Here I determine, with PBEsol calculations in Quantum ESPRESSO 7.5, the biaxial strain in the (001) plane at which SiGeO4 (Pmn2_1) has a volume per atom of 8.85 Å³ within 0.01 Å³. Only the settings 0, +0.8, +1.6 and +2.4 % can be calculated here.

I start at 0 %, which gives 8.64 Å³. So far the result is too low, and stretching a crystal usually gives it more volume. I therefore tried +1.6 % next and got 8.78 Å³. The last two runs, joined by a straight line, point to about +2.40 %. I take +2.4 % as the nearest setting and obtain 8.85 Å³. This is within the tolerance, so I stopped after three runs.